This experiment determines, with SevenNet-0 in SevenNet 0.13.0, the biaxial strain in the (001) plane at which RuSi (P2_13) has a density within 0.009 g/cm³ of 8.218 g/cm³. Calculations can be carried out at the following settings only: 0, +1.2, +2.4 and +3.6 %.

First setting: 0 %. Result: 8.275 g/cm³.

At this stage the result is too high, and stretching a crystal usually lowers its density. Setting +1.2 % is therefore run next. It gives 8.220 g/cm³. The value is within the tolerance, which ends the search after two runs.